This search runs through 12 crystals that contain aluminium one at a time, calculating the band gap with HSEsol in VASP, until one gives 4.799 eV within 0.200 eV. All calculations start from structures relaxed earlier with r2SCAN.

The candidates and their known mean atomic masses:

```
candidate     structure  mean atomic mass (u)
Al2B3As5            R3m                  46.1
LaLuAl2O6         P-3m1                  46.4
AlGa3SbN3          Pmm2                  50.0
AlPt3        Cu3Au type                 153.1
AlGaInBiSb4        Ama2                 113.4
AlBSb2            P-4m2                  70.3
Al3As2P            P3m1                  43.6
Y3Sc2Al3N8           Cm                  34.4
AlIn2P3            P3m1                  58.3
Y2ScAlO6          P-6m2                  34.6
AlGaRh2         Heusler                  75.6
AlGa2In3As6          Cm                  80.0
```

The search is guided by earlier results for crystals that contain aluminium, in which a higher mean atomic mass mostly came with a smaller band gap.

First, AlGaInBiSb4 is calculated. Result: 0.000 eV. The value is too low. The candidate Y2ScAlO6 has a lower mean atomic mass, 34.6 u, and its result is 4.806 eV. The search ends with this crystal.